Among 9 films that contain sulfur, we look for one with an electron affinity of 4.129 eV, to within 0.030 eV. Each candidate is calculated in turn with revPBE, using GPAW. The structures used here were not relaxed with the same method. They had been relaxed earlier with PBE. Before choosing, we list the band gap of each candidate, which earlier calculations have already provided.

<table>
<tr><th>candidate</th><th>crystal structure</th><th>film</th><th>band gap (eV)</th></tr>
<tr><td>Zn6Cd2TeS7(11-20)</td><td>–</td><td>8 Å, Te at the surface</td><td>2.322</td></tr>
<tr><td>MgZn4S5(11-20)</td><td>–</td><td>8 Å, S at the surface</td><td>2.752</td></tr>
<tr><td>NaYS2(11-20)</td><td>R-3m</td><td>8.0 Å</td><td>2.538</td></tr>
<tr><td>Mg2Zn8Te5S5(11-20)</td><td>–</td><td>8 Å, Te at the surface</td><td>2.396</td></tr>
<tr><td>Ge2TeS(010)</td><td>Cm</td><td>12.1 Å</td><td>1.015</td></tr>
<tr><td>ZnS(11-20)</td><td>wurtzite</td><td>7.7 Å</td><td>2.740</td></tr>
<tr><td>SnS(010)</td><td>Pnma</td><td>6.0 Å</td><td>0.882</td></tr>
<tr><td>Zn3CdSe2S2(11-20)</td><td>P3m1</td><td>8.0 Å</td><td>2.027</td></tr>
<tr><td>MgHgS2(11-20)</td><td>R3m</td><td>6.2 Å</td><td>1.811</td></tr>
</table>

In earlier results for films that contain sulfur, the band gap and the electron affinity mostly move in opposite directions: a larger band gap tends to come with a smaller electron affinity. This informs which candidate we take. Our first choice is MgHgS2(11-20). The result is 3.995 eV. Since the value is too low, we pick a candidate with a smaller band gap. That is Ge2TeS(010), at 1.015 eV, which yields 3.792 eV. With Ge2TeS(010), the value went the wrong way despite the rule of thumb. Evidently the band gap is not the only factor, and the search goes on. Since the value is too low, we pick a candidate with a smaller band gap. That is SnS(010), at 0.882 eV, which yields 4.142 eV. The search is complete after three runs, since this crystal meets the requirement.